Searching sheets that contain gallium for a wanted band gap

Among 9 sheets that contain gallium, we want one whose band gap comes to 1.4 eV, within 0.1 eV. The calculations use r2SCAN+D3(BJ)-ATM in the unnamed plane-wave code, one candidate at a time. Each candidate's mean nearest-neighbour distance is known from earlier calculations, as shown in this table:

| candidate | form | mean nearest-neighbour distance (Å) |
|---|---|---|
| GaS | single layer | 2.3277 |
| GaSe | 3 layers | 2.4449 |
| Al2GaInTeSe3 | 4 layers | 2.4910 |
| GaInTe2 | single layer | 2.6843 |
| GaSbTe2Se | single layer | 2.8087 |
| GaInTeS | parallel, S over Ga | 2.5877 |
| Li3AlGa2S6 | 3 layers | 2.3185 |
| Ga2TeSe | single layer | 2.4973 |
| GaTeCl | single layer | 2.3253 |

Earlier results tell us something useful about sheets that contain gallium: when the mean nearest-neighbour distance is larger, the band gap is mostly smaller. This guides which candidate we pick. For GaSbTe2Se, the first one we try, the band gap is 0.0 eV. That is too low, so next we try a crystal with a smaller mean nearest-neighbour distance: GaInTeS, whose mean nearest-neighbour distance is 2.5877 Å. It gives 1.4 eV. That is the crystal we wanted. The search ends here.